The question addressed is at which biaxial strain in its plane the minimum direct gap of BiSbSe3 (single layer) comes to 1.014 eV, within 0.010 eV. It is answered with PBE calculations in FLEUR MaX-R8.1. Only the settings -1.2, 0, +1.2 and +2.4 % are available for runs.

A first run is made at -1.2 % and gives 1.121 eV. 0 % was chosen next and gave 1.078 eV. It was selected because the first run, made at an extreme setting, gave a value that was too high, which leaves only the settings on one side. The direction of the last step was correct, though not sufficient. At +2.4 %, further along, 0.986 eV is obtained. From a straight line through the two most recent results, the target is expected near +1.7 %. At +1.2 %, the closest available setting, 1.034 eV is obtained. Neither +1.2 % nor +2.4 % gives a result within the tolerance, although the target of 1.014 eV lies between them and no setting exists between the two. The best of them is +1.2 %, at 1.034 eV. A straight line between their results meets 1.014 eV at about +1.7 %.